The aim is to establish, by r2SCAN calculations in VASP, the strain along [110] under uniaxial stress at which the volume per atom of InS (I4/mcm) equals 25.72 Å³ to within 0.01 Å³. Calculations can only be run at the following settings: 0, +0.75, +1.5 and +2.25 %.

Starting at 0 %, the value obtained is 25.63 Å³.

Because stretching a crystal usually gives it more volume, a value that is too low points towards +0.75 %. That setting is run next and yields 25.72 Å³.

That is close enough to the target, and the search stops at this point.